Searching crystals that contain lithium for a wanted effective electron mass

Among 9 crystals that contain lithium, which one reaches an effective electron mass of 0.496 mₑ, to within 0.010 mₑ? Candidates are calculated one by one with WC in SIESTA. The minimum direct gap of each candidate is known from earlier calculations and is listed below.

```
candidate           minimum direct gap (eV)
RbLiCu2Te2 (P-3m1)                      0.9
LiSbSe2 (R-3m)                          0.5
Li2TaNbO6 (C2)                          3.7
Li2PtCl6 (Fm-3m)                        1.3
LiAg2Br3 (Cmmm)                         2.8
LiBiO2 (R-3m)                           1.3
LiCl (rock salt)                        6.5
Li2Mg2CS (P4mm)                         1.2
Rb4LiF5 (R-3m)                          5.7
```

Earlier results for crystals that contain lithium show that those with a larger minimum direct gap mostly have a larger effective electron mass. This guides the choice of the next candidate. LiBiO2 is calculated first and gives 0.337 mₑ. Too low, so I pick LiAg2Br3, whose minimum direct gap is larger at 2.8 eV. Its result is 0.210 mₑ. Against the tendency, LiAg2Br3 moved the value away from the target. Minimum direct gap is clearly not all that counts. I continue. Since the value is too low, a larger minimum direct gap is needed. Rb4LiF5 has 5.7 eV and gives 0.489 mₑ. The search is complete after three runs, since this crystal is the one that was looked for.